The density of states near the Fermi level of TiCo6Ge6 (P6/mmm) is to be brought to 0.731 states/eV per atom, within 0.006 states/eV per atom, by adjusting the share of Ge replaced by Si. Each run is a PBEsol calculation in VASP 6.6.1. Calculations are available at the following settings only: 0, 33.3, 50, 83.3 and 100 %.

At 50 %, the starting point, the result is 0.710 states/eV per atom. This is too low, and a single run cannot show which way to move, so a second run is made at 83.3 %. It gives 0.671 states/eV per atom. Linear estimation from the last two runs suggests 32 %. Taking the nearest available setting, 33.3 %, one obtains 0.730 states/eV per atom. This falls within the tolerance of the target, so the search ends.